Pressure as a means to set the Poisson's ratio of CaF2 (fluorite)

At which pressure does the Poisson's ratio of CaF2 (fluorite) come to 0.3213, within 0.0030? This is answered with PBEsol in Quantum ESPRESSO. The available runs are limited to 0, 4, 8 and 16 GPa.

Starting at 0 GPa, the value is 0.2910. Too low a result at the end of the range leaves only one direction open. The first run gave such a result. The next run therefore uses 4 GPa. It yields 0.3083. A linear estimate from the last two runs puts the target near 7.0 GPa. The closest available setting is 8 GPa, which gives 0.3228. This is within the tolerance. The search ends here.